This search looks for the biaxial strain in the (100) plane that gives BaFeCoAs2 (I-4m2) a mean nearest-neighbour distance of 2.5467 Å, allowing 0.0010 Å. All runs are done in VASP 6.6.1 with PBE. The settings at which a run can be performed are -2.4, -1.2, 0, +1.2 and +2.4 %, and no intermediate values are available.

At 0 %, the first calculation yields 2.5408 Å. +1.2 % is chosen next because the value so far is too low and stretching a crystal usually moves its atoms apart. It gives 2.5440 Å. The last two runs define a straight line that meets the target at about +2.2 %. At +2.4 %, the nearest setting available, the result is 2.5473 Å. This is within the tolerance of the target, and the search stops after three runs.